Goal: the share of Ni replaced by Co at which the lattice parameter a of Fe2Ni3Ru (P4/mmm) reaches 2.512 Å, within 0.003 Å. Calculations with PBEsol in VASP answer this. Only the settings 0, 16.7, 66.7, 83.3 and 100 % are available for runs.

The first run, at 100 %, gives 2.726 Å. Since the first run, at an extreme setting, came out too high, settings on only one side are left. Next: 66.7 %, giving 2.531 Å. Still short of the target after a step in the right direction. The next run, at 0 %, gives 2.503 Å. A straight line through the last two runs reaches the target at about 21 %. The nearest available setting, 16.7 %, gives 2.511 Å. This is within tolerance of the target, so the search ends.